# A target mean nearest-neighbour distance for Sn4Pb2Se3S3 (Pm): search over the strain along [001] under uniaxial stress

The mean nearest-neighbour distance of Sn4Pb2Se3S3 (Pm) is to be brought to 2.8935 Å, within 0.0006 Å. The required strain along [001] under uniaxial stress is found by runs with PBE, done in GPAW. Available settings: -1.5, -1, -0.5 and 0 %. No other settings can be run.

The first run is made at 0 %. It gives 2.8813 Å. Too low a value was returned by the first run. That run had been made at an extreme setting. For this reason the remaining candidates all lie on one side, and -0.5 % is taken next. The result is 2.8860 Å. From a linear estimate, the target is expected near -1.30 %. So -1.5 % is used, as the closest setting. The result is 2.8937 Å. The result is close enough to 2.8935 Å, and the search is complete.